The task is to find, among 10 crystals that contain barium, a crystal with a formation energy of -0.4984 eV/atom, to within 0.1000 eV/atom. Each candidate is calculated separately with r2SCAN in VASP.

Earlier calculations give the mean nearest-neighbour distance of each candidate. The table below lists these values.

| candidate | mean nearest-neighbour distance (Å) |
|---|---|
| BaRuO3 (cubic perovskite) | 2.1796 |
| BaAg2O2 (I4_1/amd) | 2.1776 |
| BaGa2Au3 (P-3m1) | 2.8027 |
| BaMoSe4 (I4_1/a) | 2.4901 |
| BaCu2As2 (I4/mmm) | 2.6452 |
| Ba2ScNbSe6 (Fm-3m) | 2.7801 |
| BaHf2PbO6 (I4mm) | 2.1854 |
| BaNbPO2 (P4/mmm) | 2.3416 |
| BaNa2IN (P4/mmm) | 2.7414 |
| BaZrO3 (I4/mcm) | 2.2673 |

Earlier results for crystals that contain barium show that those with a larger mean nearest-neighbour distance mostly have a higher formation energy. We use this to guide the choice.

Our first calculation is for BaNa2IN. The formation energy is -0.7137 eV/atom.

The result falls short of the target. So we look for a larger mean nearest-neighbour distance and take BaGa2Au3, with 2.8027 Å. Its result is -0.5104 eV/atom.

We are now within the tolerance, so this is the crystal the search was meant to find.